The mean nearest-neighbour distance of TiNi2PdSi4 (Pm) should come to 2.390 Å, within 0.001 Å. The biaxial strain in the (001) plane that achieves this is sought with PET-OMat-S in UPET 0.3.1. Runs are possible only at -3, -2, -1 and 0 %.

The first run, at −2 %, gives 2.386 Å. Because stretching a crystal usually moves its atoms apart, a value that is too low calls for a move toward −1 %. There the result is 2.390 Å. This lies within the tolerance. Done in two runs.